# Searching films with (10-10) faces for a wanted surface energy

I looked for a crystal among 14 films with (10-10) faces whose surface energy is 3.5 J/m², allowing 0.1 J/m² either way, using PET-MAD-S 1.6 in UPET on one candidate at a time.

For reference, here is the mean nearest-neighbour distance of every candidate from earlier calculations.

```
candidate           crystal structure    film  mean nearest-neighbour distance (Å)
Cd3TeSe2(10-10)                P6_3mc   7.6 Å                                 2.63
AlGa3In2As6(10-10)               P31m  12.3 Å                                 2.47
CsZrBr3(10-10)               P6_3/mmc  13.8 Å                                 2.96
Cs3RbI2Br2(10-10)                R-3m   4.5 Å                                 3.45
Al6Cu2Ru(10-10)                 P-3m1  10.6 Å                                 2.45
Ta2V3Si(10-10)               P6_3/mmc   8.6 Å                                 2.51
Zr3CN2(10-10)                   P-3m1  11.3 Å                                 2.19
TaN(10-10)                      P-62m  15.0 Å                                 2.03
TaVC2(10-10)                     R-3m   3.5 Å                                 2.02
TiNbAl2Ru4(10-10)                R-3m   5.0 Å                                 2.49
Sc2AlN3(10-10)                  P-3m1   8.1 Å                                 2.00
ScAgGe(10-10)                   P-62m  13.8 Å                                 2.69
Pb3Te2S(10-10)                  P-3m1  11.7 Å                                 2.98
VMoN2(10-10)                    P-3m1   7.2 Å                                 2.02
```

Among films with (10-10) faces, a larger mean nearest-neighbour distance has mostly gone with a lower surface energy in earlier results, so I let that guide which candidate to try.

I start with VMoN2(10-10), which gives 2.3 J/m². Too low, so I move to a smaller mean nearest-neighbour distance and pick Sc2AlN3(10-10) (2.00 Å). The result is 3.5 J/m². I stopped here, since this crystal fits the target of 3.5 J/m².